Exercise: at which biaxial strain in the (001) plane does the band gap of Ag2S (Cmcm) reach 0.98 eV, within 0.01 eV? We answer this with calculations using PBEsol in GPAW. Only the following settings can be computed: -1.5, -1, -0.5 and 0 %.

The first run is at 0 %. It gives 0.93 eV. Step 2. The value from the first run is too low. That run used an end setting, so all remaining settings lie on one side of it. We take -0.5 % next. The result is 0.96 eV. By a linear estimate, the target is reached at about -0.83 %. We take -1 %, the nearest setting. The run gives 0.98 eV. This is within the tolerance, so the search ends.

All runs so far are collected in the following table, in order.

\begin{tabular}{lr}
\hline
strain (\%) & band gap (eV) \\
\hline
0 & 0.93 \\
-0.5 & 0.96 \\
-1 & 0.98 \\
\hline
\end{tabular}